# Finding the biaxial strain in its plane that gives GaTe (single layer) a chosen minimum direct gap

For GaTe (single layer), a minimum direct gap of 1.86 eV is targeted, with a tolerance of 0.04 eV. The biaxial strain in its plane is varied, and each setting is calculated with PBE in CP2K. The search is restricted to -2.4, -1.2, 0, +1.2 and +2.4 %, since runs are possible at these settings alone.

The search begins at +2.4 %, which gives 1.21 eV. The first run was made at an extreme setting. Its result was too low. This left only the settings on one side as candidates. The next choice was 0 %, which gave 1.64 eV. A linear estimate from the last two results points to about −1.2 %. The run at −1.2 %, the closest available setting, gives 1.88 eV. This result lies within the tolerance, so the search ends here.